There are 10 crystals of space group I-4 that contain arsenic. We need one with an elastic constant C33 of 106.4 GPa within 2.0 GPa. Each candidate is run separately with PBEsol in the unnamed plane-wave code. The table lists the formation energy for each candidate, from earlier calculations.

```
candidate   formation energy (eV/atom)
MgBeGe2As4                       -0.16
Al5Sb4As                         -0.18
Hg2GeSnAs4                        0.02
Zn2GeSnAs4                       -0.13
MgBeSi2As4                       -0.20
Al5AsN4                          -1.06
BeCdSi2As4                       -0.12
Cd2SiGeAs4                       -0.08
Mg2GeSnAs4                       -0.25
Ga5AsP4                          -0.39
```

In earlier results for crystals of space group I-4 that contain arsenic, formation energy and elastic constant C33 mostly move in opposite directions. A higher formation energy points to a lower elastic constant C33. The next candidate is picked on that basis.

The first run is on Hg2GeSnAs4. It gives 78.0 GPa. The value falls short. A crystal with a lower formation energy should help. MgBeGe2As4, at -0.16 eV/atom, gives 100.7 GPa. The last two results, on a straight line, point to a formation energy of about -0.21 eV/atom. MgBeSi2As4 (-0.20 eV/atom) is nearest and gives 107.3 GPa. That matches the target of 106.4 GPa. This is the crystal sought.